Setting the lattice parameter c of ZrHf3N2 (Amm2) through the choice of pressure

We seek the pressure at which the lattice parameter c of ZrHf3N2 (Amm2) reaches 7.3352 Å within 0.0100 Å, using calculations with PBEsol in GPAW 26.7.0. Calculations are available only at 0, 5, 10, 15 and 20 GPa.

We start at 0 GPa, which gives 7.5432 Å. 10 GPa is chosen next because the value is too high and pressure usually shortens the lattice parameters. It gives 7.4253 Å. Since the last step fell short, the run at 15 GPa, further in the same direction, follows and gives 7.3748 Å. A straight line through the last two runs reaches the target at about 18.9 GPa. The nearest available setting, 20 GPa, gives 7.3283 Å. This meets the target within tolerance, which ends the search.